### Finding the strain along [1-100] under uniaxial stress that gives SrAgAs (P6_3/mmc) a chosen uniaxial stress

The question here is at which strain along [1-100] under uniaxial stress the uniaxial stress of SrAgAs (P6_3/mmc) reaches -2.80 GPa, within 0.30 GPa. We answer it with LDA calculations in GPAW. Keep in mind that runs are possible only at -2.4, -1.2, +1.2 and +2.4 %, and at no other setting.

Starting at +2.4 %, we get 2.74 GPa. Here the physics tells us where to go: more stretching needs more tensile stress. Our value is too high, so we step to -1.2 % and get -1.43 GPa.

A straight line through the last two runs reaches the target at about -2.4 %. The nearest setting we can use is -2.4 %, and it gives -3.00 GPa. This is close enough to -2.80 GPa, and we can stop after three runs.